Screening crystals of the WC type that contain molybdenum for a crystal with a given volume per atom

Using PET-OMat-S in UPET 0.3.1, we compute the volume per atom of 8 crystals of the WC type that contain molybdenum one by one until a candidate reaches 13.3 Å³ within 0.2 Å³. For every candidate, the mean atomic mass is already known and appears in the table below.

```
candidate,mean atomic mass (u)
MoAs,85
NiMo,77
MoP,63
MoSi,62
MoC,54
CoMo,77
MoN,55
RuMo,99
```

Earlier results for crystals of the WC type that contain molybdenum show that those with a higher mean atomic mass mostly have a larger volume per atom, and this guides the choice of candidates. For MoN, the first candidate, the calculation gives 10.2 Å³. The value falls short of the target. We therefore choose NiMo, whose mean atomic mass is higher at 77 u, and obtain 13.4 Å³. This crystal fulfils the criterion, which concludes the search.